**Sheets that contain hafnium: screening by band gap**

17 sheets that contain hafnium. Looking for a band gap of 2.157 eV (within 0.050 eV). One calculation per candidate, PBE+D3(BJ) in the unnamed code.

Earlier calculations give the mean nearest-neighbour distance of each candidate. They are listed below.

<table>
<tr><th>candidate</th><th>form</th><th>mean nearest-neighbour distance (Å)</th></tr>
<tr><td>ZrHfS4</td><td>3 layers</td><td>2.54</td></tr>
<tr><td>ZrHf2S6</td><td>single layer</td><td>2.55</td></tr>
<tr><td>ZrHfTe2Se2</td><td>single layer</td><td>2.74</td></tr>
<tr><td>Hf3Se5S</td><td>single layer</td><td>2.63</td></tr>
<tr><td>HfTeS</td><td>single layer</td><td>2.66</td></tr>
<tr><td>HfTaSe4</td><td>4 layers</td><td>2.61</td></tr>
<tr><td>Hf3Se2S4</td><td>single layer</td><td>2.57</td></tr>
<tr><td>Hf3SeS5</td><td>single layer</td><td>2.55</td></tr>
<tr><td>Hf4PtSe2S8</td><td>single layer</td><td>2.52</td></tr>
<tr><td>HfBrN</td><td>single layer</td><td>2.33</td></tr>
<tr><td>Hf4Te6SeS</td><td>single layer</td><td>2.74</td></tr>
<tr><td>ZrHf2Se6</td><td>4 layers</td><td>2.67</td></tr>
<tr><td>HfPt2S6</td><td>single layer</td><td>2.42</td></tr>
<tr><td>Zr2HfSe6</td><td>4 layers</td><td>2.67</td></tr>
<tr><td>HfPt2Se6</td><td>2 layers</td><td>2.54</td></tr>
<tr><td>ZrHf2Te2S4</td><td>2 layers</td><td>2.61</td></tr>
<tr><td>Hf2Se3S3</td><td>3 layers</td><td>2.45</td></tr>
</table>

Earlier results on sheets that contain hafnium: as the mean nearest-neighbour distance rises, the band gap mostly falls. A larger mean nearest-neighbour distance usually means a smaller band gap. This guides which candidate to try.

Started with Zr2HfSe6. Got 0.231 eV. This is below the target, so a crystal with a smaller mean nearest-neighbour distance is next: HfBrN, with 2.33 Å. It gives 2.135 eV. This is the one. We stop here.